I looked for the pressure at which Ti3TaSi4 (Pmmm) has a mean nearest-neighbour distance of 2.5795 Å, allowing 0.0008 Å either way, using r2SCAN in VASP. Only the settings 0, 1.5, 3 and 4.5 GPa can be run, and no values in between.

The first run, at 1.5 GPa, gave 2.5896 Å. It is known that pressure usually brings the atoms closer together. As the value was too high, the next run used 3 GPa, and the result was 2.5842 Å. A linear estimate based on the last two runs gives about 4.3 GPa, so I took the nearest available setting, 4.5 GPa. It gave 2.5790 Å. As this is within the tolerance, no further runs were needed. The search took three runs in total.

The runs described above are listed below in the order in which they were made.

| pressure (GPa) | mean nearest-neighbour distance (Å) |
|---|---|
| 1.5 | 2.5896 |
| 3 | 2.5842 |
| 4.5 | 2.5790 |